Matching a target mean nearest-neighbour distance across crystals that contain zirconium

For 12 crystals that contain zirconium, rev-vdW-DF2 calculations in CP2K determine the mean nearest-neighbour distance one crystal at a time until one matches 2.564 Å within 0.020 Å.

We already know the mean atomic mass of every candidate, as the following table shows.

| candidate | mean atomic mass (u) |
|---|---|
| Zr4CN2 (I4/mmm) | 57.8 |
| ZrW3Se8 (Pmm2) | 106.2 |
| ZrHfBr3Cl3 (P-62m) | 77.0 |
| ZrHfS4 (I-4m2) | 66.3 |
| ZrHfPdSi (Pm) | 101.1 |
| Ba2ZrTiO6 (P4/mmm) | 51.0 |
| ZrH2 (fluorite) | 31.1 |
| ZrHf2Se6 (P-3m1) | 102.4 |
| Zr2HfN3 (I4/mmm) | 67.2 |
| ZrNbCN (P4/mmm) | 52.5 |
| Zr2HfN3 (P-3m1) | 67.2 |
| ZrWO5 (Pm) | 50.7 |

Earlier results for crystals that contain zirconium show that those with a higher mean atomic mass mostly have a larger mean nearest-neighbour distance. This guides the choice among the candidates.

The search begins with Zr2HfN3 (P-3m1), which gives 2.256 Å. To raise the value, the next candidate is ZrHfPdSi, with a higher mean atomic mass of 101.1 u. It gives 2.646 Å. Since the value is too high, we move to a lower mean atomic mass and calculate ZrHfBr3Cl3 (77.0 u), which yields 2.583 Å. This is the crystal the search looks for, so the search stops.